From a set of 12 crystals of space group Cmmm, a crystal with a formation energy of −3.082 eV/atom is sought, with a tolerance of 0.100 eV/atom. The formation energy is computed for one candidate at a time using r2SCAN+D3(BJ) in the unnamed code.

The following table lists the candidates and their known mean atomic mass.

\begin{tabular}{lr}
\hline
candidate & mean atomic mass (u) \\
\hline
TiV & 49.40 \\
ZrSiO4 & 30.55 \\
Ga2CdAs2 & 80.34 \\
CuRuMo2 & 89.13 \\
Ga2CdSb2 & 99.08 \\
Ta2CuRu & 131.63 \\
TiSiO4 & 23.32 \\
ScAuF4 & 52.99 \\
BaSrHf2O6 & 67.79 \\
Sr2Cu3O5 & 44.59 \\
Ga2CdPb2 & 133.25 \\
TiNb & 70.39 \\
\hline
\end{tabular}

Earlier results for crystals of space group Cmmm show that those with a higher mean atomic mass mostly have a higher formation energy. This relation is used to guide the choice of candidates.

Starting with Sr2Cu3O5, the result obtained is −1.696 eV/atom.

Being above the target, this result points to a crystal with a lower mean atomic mass. TiSiO4, whose mean atomic mass is 23.32 u, gives −3.077 eV/atom.

This crystal meets the criterion, and no further candidates need to be examined.